Here the aim is to adjust the pressure until the density of AgAuPd2 (C2/m) comes within 0.1 g/cm³ of 13.5 g/cm³. Each run is a calculation with PET-OMat-S in UPET. It should be kept in mind that runs are possible at 0, 5, 10 and 15 GPa and at no other settings.

At 0 GPa, the calculated value is 13.0 g/cm³.

The value so far is too low. We know that pressure raises the density, so the next setting to try is 5 GPa. It gives 13.5 g/cm³.

With this result the target is met within the tolerance. In total the search required two runs.